The question addressed here is which of 12 crystals of space group P-4m2 reaches a minimum optical phonon frequency of 103.4 cm⁻¹, allowing a deviation of 6.0 cm⁻¹. Candidates were calculated singly with r2SCAN in the unnamed code. The following table lists the bulk modulus of each candidate, taken from earlier calculations.

```json
[
  {"candidate": "AlBP2", "bulk modulus (GPa)": 117.0},
  {"candidate": "GaBP2", "bulk modulus (GPa)": 118.5},
  {"candidate": "TaW7", "bulk modulus (GPa)": 301.2},
  {"candidate": "B2PN", "bulk modulus (GPa)": 231.1},
  {"candidate": "AlInP2", "bulk modulus (GPa)": 79.1},
  {"candidate": "GePb2C", "bulk modulus (GPa)": 58.2},
  {"candidate": "InBP2", "bulk modulus (GPa)": 100.7},
  {"candidate": "CuInS2", "bulk modulus (GPa)": 74.3},
  {"candidate": "Al2GaInSb4", "bulk modulus (GPa)": 52.0},
  {"candidate": "GaIn3Sb2As2", "bulk modulus (GPa)": 51.8},
  {"candidate": "Si3Ge", "bulk modulus (GPa)": 90.8},
  {"candidate": "Al2SbAs", "bulk modulus (GPa)": 64.2}
]
```

Earlier results for crystals of space group P-4m2 show that those with a higher bulk modulus mostly have a higher minimum optical phonon frequency. This tendency guides the choice of the next candidate. The value obtained for GaBP2, the starting candidate, is 180.0 cm⁻¹. As the result exceeds the target, the search moves to a lower bulk modulus. The next candidate, Al2SbAs (64.2 GPa), yields 86.4 cm⁻¹. Linear estimate from the last two results: a bulk modulus of about 74.1 GPa. The closest remaining candidate is CuInS2, at 74.3 GPa. It gives 66.4 cm⁻¹. With CuInS2, the result departed from the target despite the rule of thumb. Other factors besides the bulk modulus evidently play a part, and the search goes on. To raise the result, a candidate with a higher bulk modulus is needed. InBP2, at 100.7 GPa, gives 128.9 cm⁻¹. The last two results define a straight line. It reaches the target at a bulk modulus of about 89.9 GPa. Among those left, Si3Ge is closest, at 90.8 GPa, and gives 134.0 cm⁻¹. Against the rule of thumb, Si3Ge takes the result further from the target. This indicates that the bulk modulus does not account for everything, and the search is continued. To lower the result, a candidate with a lower bulk modulus is needed. AlInP2, at 79.1 GPa, gives 107.5 cm⁻¹. This crystal meets the target within the tolerance and is the one sought.